Setting the density of ZrO2 (P4_2/nmc) by adjusting the biaxial strain in the (001) plane

Problem: find the biaxial strain in the (001) plane for which the density of ZrO2 (P4_2/nmc) is 6.288 g/cm³, within 0.007 g/cm³. Method: calculations with PBEsol, carried out in VASP 6.6.1. Calculations can only be carried out at the following settings: -1.5, -1, -0.5 and 0 %.

The search begins with a run at 0 %, which gives 6.145 g/cm³. The value so far is too low. Since stretching a crystal usually lowers its density, the next setting to try is −0.5 %, which gives 6.193 g/cm³.

From a straight line through the two latest points, the target should be near −1.49 %. At −1.5 %, the nearest possible setting, we get 6.290 g/cm³. So −1.5 % is the setting we were looking for: it gives 6.290 g/cm³, which meets the target, and it took three runs to get there.